### Selection of crystals with the cubic perovskite structure by minimum direct gap

The task is to identify which of 13 crystals with the cubic perovskite structure has a minimum direct gap of 3.531 eV, within 0.100 eV. The minimum direct gap is calculated for one candidate at a time with WC in FLEUR. All crystal structures had been relaxed with PBEsol before the present calculations were made. For all candidates, the mean atomic mass is available in advance, as given in the following table.

```
candidate  mean atomic mass (u)
KPbBr3                     97.2
RbCdBr3                    87.5
HfGeO3                     59.8
NaCdCl3                    48.4
BaZrO3                     55.3
SrSnO3                     50.9
KTaO3                      53.6
BaTiO3                     46.6
MgTiO3                     24.0
TlSnF3                     76.0
CaHfO3                     53.3
LaAlO3                     42.8
KMgF3                      24.1
```

Among crystals with the cubic perovskite structure, a higher mean atomic mass has in earlier results mostly gone with a smaller minimum direct gap. The choice of candidates is guided accordingly.

A first calculation, for KTaO3, gives 2.751 eV. With the result too low, a candidate with a lower mean atomic mass is selected, namely LaAlO3 at 42.8 u. It yields 3.547 eV. The crystal sought has thus been found after two runs.